### A target band gap among crystals of space group C2/m that contain oxygen

Among 9 crystals of space group C2/m that contain oxygen, which reaches a band gap of 1.05 eV to within 0.06 eV? Calculations with GPAW 26.7.0 at the LDA level, one crystal at a time, decide it. All crystal structures had been relaxed with HSE06 before these calculations. Listed below is the mean atomic mass of each candidate, already known:

| candidate | mean atomic mass (u) |
|---|---|
| Mg2GeSnO6 | 34 |
| V2Zn2O7 | 31 |
| Mg2TiGeO6 | 27 |
| BaW2O6 | 67 |
| AlWO4 | 46 |
| SiO2 | 20 |
| KTlO | 86 |
| ScIn2Cu3O6 | 47 |
| Ba2TaBiO6 | 76 |

Earlier results for crystals of space group C2/m that contain oxygen show that those with a higher mean atomic mass mostly have a smaller band gap, which guides the choice.

We start with BaW2O6, which gives 1.24 eV. Too high. Next is Ba2TaBiO6, with the higher mean atomic mass of 76 u, giving 2.38 eV. The result for Ba2TaBiO6 went against the expected trend, so factors besides the mean atomic mass matter. The search goes on. Since the value is too high, we pick KTlO with its higher mean atomic mass (86 u) and obtain 1.05 eV. The target, 1.05 eV, is met within tolerance, so the search ends with this crystal after three runs.